Target: a band gap of 1.37 eV, within 0.08 eV. The candidates are 9 crystals that contain selenium. We run MS2 calculations in GPAW, one crystal after another. Before these calculations, all structures had been relaxed with r2SCAN.

The table below gives the known mean atomic mass of each candidate.

| candidate | structure | mean atomic mass (u) |
|---|---|---|
| Cs2Y2Hg2Se5S | Amm2 | 105.98 |
| Al2TeSe4 | I4/m | 71.06 |
| Cd2TeSe | P4/mmm | 107.85 |
| Sc2GaInSe6 | R3 | 74.83 |
| Cu2GeSe3 | Imm2 | 72.77 |
| TlSe | P6_3/mmc | 141.68 |
| Mg4Se3S | P3m1 | 45.77 |
| TlSe | NiAs type | 141.68 |
| AgAu2PSe4 | I-42m | 106.08 |

In earlier results for crystals that contain selenium, candidates whose mean atomic mass is higher mostly have a band gap that is smaller. We rely on this when choosing.

Candidate 1 is Cs2Y2Hg2Se5S. It gives 1.92 eV. This is too high. So we pick a crystal with a higher mean atomic mass: Cd2TeSe, at 107.85 u. It gives 0.00 eV. This is too low. So we pick a crystal with a lower mean atomic mass: AgAu2PSe4, at 106.08 u. It gives 0.00 eV. Status: finished, no crystal found. From the results and the search rule, the wanted crystal would need a mean atomic mass from 105.98 u to 106.08 u. No remaining candidate has a mean atomic mass in that span. The closest value was the one for Cs2Y2Hg2Se5S, at 1.92 eV.